At which strain along [0001] under uniaxial stress does the density of Ru (hcp) come to 12.53 g/cm³, within 0.01 g/cm³? This question is addressed by PBEsol calculations performed with the unnamed plane-wave code. The search is restricted to the discrete settings -2, -1, 0, +1 and +2 %.

At 0 %, the first run returns 12.60 g/cm³. The result to date is too high. It is established that stretching a crystal usually lowers its density, so the search continues with +1 %, for which a value of 12.53 g/cm³ is obtained. The result agrees with 12.53 g/cm³ to within the tolerance, so the search ends here, after two runs in total.